## Which of the crystals that contain oxygen has the density I was after

Here the goal is a density of 7.4 g/cm³, to within 0.2 g/cm³, among 14 crystals that contain oxygen. I did the calculations one by one with MACE-MPA-0 in MACE 0.3.16.

The mean atomic mass is already known for every candidate, as listed below.

```
candidate	mean atomic mass (u)
Lu3AlO6 (Cm)	65
GeSnO4 (P6_3mc)	43
ScBiO3 (Cc)	60
Hf2TiNbO8 (Pmmm)	52
YMg2PO6 (Cc)	26
Ca2MgO3 (P-3m1)	25
Na2ScTa2O8 (P4/mmm)	45
TiSnO3 (cubic perovskite)	43
K3PtO2 (P4_2/mnm)	57
ZrHf2SiO8 (C222)	50
SrHfO3 (Cmcm)	63
TiSiO4 (P321)	23
Mg3Zn2SnO6 (Cm)	35
SrHfO3 (Pnma)	63
```

Earlier results for crystals that contain oxygen suggest that the density is mostly higher when the mean atomic mass is higher. That guided my choice.

For GeSnO4, my first candidate, the density is 2.8 g/cm³. To bring the value up, Lu3AlO6 is chosen for its higher mean atomic mass (65 u). Result: 8.0 g/cm³. Since the value is too high, the next choice is ScBiO3, whose mean atomic mass is lower at 60 u. The result is 7.0 g/cm³. That is too low. The next candidate has a higher mean atomic mass. It is SrHfO3 (Cmcm), at 63 u, and it gives 7.5 g/cm³. This is the one, and the search ends here.